The task is to find the biaxial strain in the (001) plane at which MgSiAs2 (I-42d) has a minimum optical phonon frequency of 73.72 cm⁻¹, to within 0.50 cm⁻¹. The calculations use PBEsol in the unnamed code. The runs were limited to -3, -1.5, 0, +1.5 and +3 %, and any answer has to be chosen from among these settings.

At 0 %, the starting point, the result is 71.31 cm⁻¹. Since the result is too low and a single run gives no direction, the next calculation is at -1.5 %. The result is 68.29 cm⁻¹. A straight line through the last two runs reaches the target at about +1.2 %. The nearest available setting is +1.5 %, which gives 73.45 cm⁻¹. That result is close enough to the target of 73.72 cm⁻¹, and no further runs are needed.